The task is to identify, from 15 sheets that contain tellurium, a crystal whose interlayer binding energy equals 0.61 J/m² within 0.01 J/m². I proceed candidate by candidate, calculating the interlayer binding energy with PBE+D3(BJ) in VASP.

The following table summarises the layer spacing of each candidate, taken from calculations carried out earlier.

| candidate | form | layer spacing (Å) |
|---|---|---|
| InSbTeSe2 | parallel, Te over a deeper Se | 9.519 |
| MoTeSe | turned 180°, Se over Mo | 6.614 |
| Bi2TeSe2 | turned 180°, Se over Se | 10.847 |
| TaTeS | turned 180°, S over S | 6.344 |
| GaInTeSe | turned 180°, Te over In | 8.387 |
| MoTe2 | turned 180°, Te over a hollow | 7.011 |
| PtTe2 | turned 180°, Te over Te | 6.716 |
| Ce2TeI2 | parallel, I over Ce | 10.964 |
| BiSbTe2Se | parallel, Te over Bi | 10.225 |
| InSbTe2Se | parallel, Te over Te | 10.601 |
| BiSbTeSe2 | turned 180°, Se over Sb | 9.821 |
| BiAsTeSe2 | turned 180°, Te over Bi | 9.674 |
| Sb2TeSeS | parallel, Te over Se | 9.526 |
| InBiTe2Se | turned 180°, Te over Se | 9.906 |
| Sc2Te2Se | parallel, Te over Sc | 9.860 |

Earlier results for sheets that contain tellurium show that those with a larger layer spacing mostly have a lower interlayer binding energy. I use this to guide the choice of the next candidate.

For MoTeSe, the first candidate, I obtain 0.57 J/m². Since the value falls short of the target, the next candidate should have a smaller layer spacing. I chose TaTeS (6.344 Å) and obtained 0.61 J/m². I stop here, since this crystal meets the target of 0.61 J/m².